# Finding the pressure that gives ZnGaTlO4 (R3m) a chosen band gap

Using SCAN in VASP 6.6.1, we look for the pressure that brings the band gap of ZnGaTlO4 (R3m) to 0.749 eV, within 0.004 eV. The crystal structures were relaxed beforehand with PBEsol, a different method from the one used for these calculations. The runs can only be made at the following settings: 0, 1.5, 3 and 4.5 GPa.

The first run, at 3 GPa, gives 0.781 eV. This is too high, and a single run does not show which way to go. So a second run is made at 1.5 GPa. It gives 0.752 eV. With this result close enough to 0.749 eV, the search ends after two runs.